This page records a search for the biaxial strain in the (0001) plane that gives KNaI2 (R-3m) a strain normal to the plane of 2.97 %, within 0.30 %. All runs were made with PET-MAD-S 1.6 in UPET. The runs are restricted to -3, -1.5, +1.5 and +3 %.

At +3 %, a value of −2.53 % is found in the first run. It is known that a crystal that is stretched in a plane usually gets thinner across it. With the current value too low, the search was therefore moved to −1.5 %, which gave 1.37 %. The linear estimate from the last two runs is about −3.3 %. At −3 %, the closest setting available, 2.82 % is obtained. The target of 2.97 % is reached within the tolerance. No further settings were tried.